Goal: find which of 9 crystals of space group Imm2 that contain carbon has a mean nearest-neighbour distance of 2.1678 Å, within 0.0080 Å. The mean nearest-neighbour distance is calculated for one candidate at a time with MACE-MPA-0 in MACE.

Candidates with their known mean atomic mass:

| candidate | mean atomic mass (u) |
|---|---|
| Si2Ge2PbC | 70.1 |
| ZrSi4SnC4 | 37.0 |
| Nb4CN3 | 53.2 |
| Hf2TiCN2 | 74.1 |
| NbSi4SnC4 | 37.2 |
| Cd2ReC2 | 87.0 |
| CrMo2CN2 | 47.3 |
| Si4SnC5 | 29.1 |
| TaSi2SnC2 | 63.3 |

Among crystals of space group Imm2 that contain carbon, a higher mean atomic mass has mostly gone with a larger mean nearest-neighbour distance in earlier results, so that guides which candidate to try.

A first calculation for NbSi4SnC4 gives 2.0249 Å. That is below the target, so the next candidate should have a higher mean atomic mass: TaSi2SnC2, whose mean atomic mass is 63.3 u. It gives 2.0540 Å. To raise the result, the next crystal has a higher mean atomic mass: Cd2ReC2, at 87.0 u. Its calculation gives 2.1653 Å. That matches the target of 2.1678 Å within the tolerance. Search done after three runs.